The aim was to find, among 16 crystals that contain tantalum, a crystal with a density of 5.8 g/cm³ within 0.4 g/cm³. Calculations used PBEsol in CP2K, one candidate after another.

The mean atomic mass of each candidate is known and given in the table.

```
candidate      structure  mean atomic mass (u)
TaRh              P4/nmm                141.93
TaMoCN            P4/mmm                 75.73
TaSeN               C2/m                 91.31
HfTa3N4            P-6m2                 97.17
Hf2TaN              Cmmm                137.98
TaVSb2O10           Amm2                 45.39
HfTaMoC3            P3m1                 81.90
TaNbN2             P-6m2                 75.47
TaNbN2             P-3m1                 75.47
Sr2TaSnO6         P4/mmm                 57.09
ZrTaCo4Si4          Cmmm                 62.02
TaFeBi      half-Heusler                148.59
Ta4CN3              Cmmm                 97.23
TaNbVC3              P-6                 60.14
Ta2VAl9             Fmmm                 54.64
Ta2NbC3             Immm                 81.81
```

For crystals that contain tantalum, earlier results show that the density is mostly higher where the mean atomic mass is higher. The search made use of this.

We began with TaNbN2 (P-3m1), which gives 11.7 g/cm³. To lower the result, we chose Ta2VAl9, whose mean atomic mass is lower (54.64 u). This gives 5.9 g/cm³. Its value matches 5.8 g/cm³ within the tolerance, so this crystal is the one we looked for.